Target for this search: a band gap of 4.17 eV, within 0.10 eV, among 13 crystals that contain germanium. Candidates are calculated in turn with LDA in SIESTA. These results rest on structures relaxed earlier with PBE.

The mean atomic mass is already known for each candidate and is listed below.

| candidate | structure | mean atomic mass (u) |
|---|---|---|
| Nb5Ge3 | I4/mcm | 85.3 |
| Si2GeO6 | C2 | 25.0 |
| ZrHfGe2O6 | P4/mmm | 51.1 |
| Ta12GaGe3 | Fm-3 | 153.7 |
| Na2Au2GePb | Cm | 120.0 |
| SiGe15 | P3m1 | 69.8 |
| GePbO2 | Cmc2_1 | 78.0 |
| Mn2AuGe | P4/mmm | 94.9 |
| Si4Ge | R-3m | 37.0 |
| Ge4Se5S3 | C2 | 65.1 |
| SiGe3 | R-3m | 61.5 |
| GeSb2Te2S2 | I-4m2 | 90.8 |
| ZrHfGe2O8 | I-4 | 45.2 |

Guiding the choice is a rule from earlier results for crystals that contain germanium: as mean atomic mass rises, band gap mostly falls. For the first candidate, SiGe3, the band gap comes out at 0.17 eV. Too low. Next is Si4Ge, whose mean atomic mass of 37.0 u is lower, with a result of 0.32 eV. The value lies below the target. A candidate with a lower mean atomic mass is needed. Si2GeO6, at 25.0 u, gives 4.16 eV. The target is reached with Si2GeO6, at 4.16 eV. In total, three runs were needed.